I looked for a crystal among 13 crystals of four elements with a minimum direct gap of 4.47 eV, give or take 0.10 eV. Each candidate was calculated in turn with HSE06 in VASP. Structure relaxation was done earlier with r2SCAN, and I kept those structures here. I had the mean atomic mass for every candidate beforehand. Here it is:

```json
[
  {"candidate": "LaHfNO2", "structure": "I2_12_12_1", "mean atomic mass (u)": 73},
  {"candidate": "Sc2AlIn3N6", "structure": "P2/m", "mean atomic mass (u)": 45},
  {"candidate": "AlGaIn4N6", "structure": "Cm", "mean atomic mass (u)": 53},
  {"candidate": "ZrHfTi2O8", "structure": "Cm", "mean atomic mass (u)": 41},
  {"candidate": "CaSn2PbO6", "structure": "P4/mmm", "mean atomic mass (u)": 58},
  {"candidate": "ZrSiGeO6", "structure": "P2", "mean atomic mass (u)": 32},
  {"candidate": "Sc2AlBiO6", "structure": "P-6m2", "mean atomic mass (u)": 42},
  {"candidate": "SrTi2PbO6", "structure": "Pmm2", "mean atomic mass (u)": 49},
  {"candidate": "GaInTeS", "structure": "Fmmm", "mean atomic mass (u)": 86},
  {"candidate": "Zn2Al3InO8", "structure": "R-3m", "mean atomic mass (u)": 32},
  {"candidate": "AlGaTlP3", "structure": "P3m1", "mean atomic mass (u)": 66},
  {"candidate": "CdCu2SiSe4", "structure": "I-42m", "mean atomic mass (u)": 73},
  {"candidate": "ZnCu2SiS4", "structure": "I-4", "mean atomic mass (u)": 44}
]
```

The choice follows a trend seen earlier among crystals of four elements, where a higher mean atomic mass mostly goes with a smaller minimum direct gap.

I started with CaSn2PbO6, which gives 4.34 eV. Too low. I moved to AlGaIn4N6, whose mean atomic mass is lower at 53 u, and got 1.71 eV. The result for AlGaIn4N6 moved away from the target, against the rule of thumb, so mean atomic mass is not all that counts. I continued the search. Since the result is below the target, I picked ZrSiGeO6, with a lower mean atomic mass of 32 u. Its result is 6.43 eV. By a straight line through the two latest results, the target lies near a mean atomic mass of 41 u. So next is ZrHfTi2O8, at 41 u: 4.54 eV. This crystal is the match, and the search is finished after four runs.